Goal: among 13 crystals that contain sodium, one with an electronic permittivity of 3.54, within 0.10. I run PBE in VASP 6.6.1 on the candidates one after the other. Earlier calculations give the following band gaps for the candidates:

```
candidate                  band gap (eV)
Na2TeO4 (Fddd)                     2.280
Na3LiF4 (Pm-3m)                    6.433
Na2NbSbO6 (Fm-3m)                  2.494
NaNO3 (R-3c)                       2.975
CsNaH2O2 (Pm)                      2.465
Cs2NaLuCl6 (Fm-3m)                 5.325
Na3SbS4 (I-43m)                    1.917
NaNO3 (R3m)                        2.590
NaZrTiBiO6 (Cm)                    3.128
Na3SbO4 (P2/c)                     2.118
K3NaSe2 (P-4m2)                    1.961
NaMgF3 (cubic perovskite)          5.939
NaLiBrCl (R3m)                     4.489
```

I go by a trend among crystals that contain sodium: a larger band gap usually comes with a lower electronic permittivity. Starting with CsNaH2O2, I get an electronic permittivity of 2.26. Below target. Next candidate: Na3SbS4, band gap 1.917 eV, which is smaller. It gives 4.73. A straight line through the last two results puts the target at a band gap of about 2.181 eV. Among those left, Na3SbO4 comes nearest (2.118 eV), and it gives 3.26. That is too low, so next is a crystal with a smaller band gap: K3NaSe2, at 1.961 eV. It gives 3.47. Close enough to 3.54. This is the one.